Calculations with PBEsol in SIESTA 5.4.2 are used to find, among 8 crystals of space group Imm2 that contain oxygen, one whose density of states near the Fermi level equals 0.13 states/eV per atom within 0.01 states/eV per atom. One candidate is calculated at a time. For every candidate, the mean atomic mass is available in advance, as shown here.

```
candidate  mean atomic mass (u)
KYNiO3                       39
KYCuO3                       40
BaSrCuO3                     56
TiNbO4                       34
ZnCdSnO3                     57
LiTi2O4                      24
ZnCdNiO3                     47
SrCuPbO3                     68
```

Earlier results for crystals of space group Imm2 that contain oxygen show that those with a higher mean atomic mass mostly have a lower density of states near the Fermi level. This guides the choice of the next candidate.

ZnCdNiO3 is taken first. Its density of states near the Fermi level comes out as 0.27 states/eV per atom. The value is above the target. Next comes a crystal with a higher mean atomic mass: ZnCdSnO3, at 57 u. Its result is 0.11 states/eV per atom. A straight line through the last two results puts the target at a mean atomic mass of about 56 u. Of the remaining candidates, BaSrCuO3 comes nearest (56 u) and gives 0.12 states/eV per atom. This value lies within the tolerance, which identifies the crystal sought. The search stops after three runs.